Our aim is a volume per atom of 22.44 Å³ for Al3In2P5 (R3m), within 0.04 Å³, by choosing the biaxial strain in the (10-10) plane. We find the right setting through SevenNet-l3i5+D3(BJ) calculations done with SevenNet. Calculations can be run only at the settings -1.5, -0.75, 0, +0.75 and +1.5 %.

At +1.5 %, the first calculation yields 22.53 Å³. The result is too high. Physics helps with the next choice here: stretching a crystal usually gives it more volume. Following this, we move to +0.75 %, which gives 22.31 Å³. At this point the search stops. The results for +0.75 % and +1.5 %, two adjacent settings, enclose the target of 22.44 Å³, but neither is within the tolerance, and no setting lies between them. Of the two, +1.5 % comes closest with 22.53 Å³. Interpolating linearly, one would expect the target near +1.19 %.